## Searching among crystals of space group P3m1 for a chosen elastic constant C11

Which of 13 crystals of space group P3m1 reaches an elastic constant C11 of 66.1 GPa, within 10.0 GPa? To answer this, I computed the elastic constant C11 of one candidate at a time with PBE in VASP 6.6.1. Table 1 lists the mean nearest-neighbour distance of each candidate, taken from earlier calculations.

| candidate | mean nearest-neighbour distance (Å) |
|---|---|
| Si5Ge | 2.3740 |
| Ga3AsP2 | 2.3982 |
| Hg4Te3Se | 2.8192 |
| AlBPN | 1.7769 |
| Cd3HgSeS3 | 2.5885 |
| InBPN | 1.8283 |
| GaBPN | 1.7863 |
| ScAlP2 | 2.4301 |
| ZnCdSe2 | 2.5376 |
| Cd2HgS3 | 2.5759 |
| Si5C | 2.1389 |
| TiMoC | 2.1191 |
| Ga2CO | 1.9908 |

I chose candidates using a trend seen in earlier results for crystals of space group P3m1: those with a larger mean nearest-neighbour distance mostly have a lower elastic constant C11.

My first calculation was for ScAlP2, giving 99.5 GPa.

The value exceeds the target. I therefore chose a candidate with a larger mean nearest-neighbour distance, namely Cd2HgS3 (2.5759 Å), and obtained 81.4 GPa.

Drawing a straight line through the two most recent points, I expect the target at a mean nearest-neighbour distance of roughly 2.6991 Å. I therefore calculated Cd3HgSeS3, whose mean nearest-neighbour distance of 2.5885 Å is the closest left, and obtained 73.2 GPa.

This agrees with 66.1 GPa within the tolerance, so no further candidates needed to be examined.